Finding the shear strain between [110] and [001] that gives Sr4Bi3 (I-43d) a target mean nearest-neighbour distance

For Sr4Bi3 (I-43d), we look for the shear strain between [110] and [001] at which the mean nearest-neighbour distance comes to 3.411 Å within 0.001 Å. All runs use PBE and are done in Quantum ESPRESSO. Runs can be done at 0, +1.2, +2.4 and +3.6 %, but not at any setting in between or beyond.

The search begins at 0 %, with a result of 3.416 Å. Starting at one end of the range gave a value above what we want. From here the search can only go one way, so we try +2.4 %. The result is 3.407 Å.

Drawing a straight line through the last two points puts the target near +1.3 %, so we run at +1.2 %, the closest setting available, and get 3.411 Å. That falls close enough to 3.411 Å, and the search is done.